Biaxial strain in the plane normal to [001] required for a target pressure in ZnS (wurtzite)

The biaxial strain in the plane normal to [001] that brings the pressure of ZnS (wurtzite) to -3.05 GPa ± 0.30 GPa is sought, using r2SCAN in the unnamed plane-wave code. Runs are possible only at -2.15, -1.02, +0.59, +2.28 and +3.15 %.

A first calculation at +0.59 % yields -0.62 GPa. The value is too high. Since stretching a crystal lowers the pressure in it, the next run uses +3.15 %, which gives -3.02 GPa. That meets the target within the tolerance. The search stops here after two runs.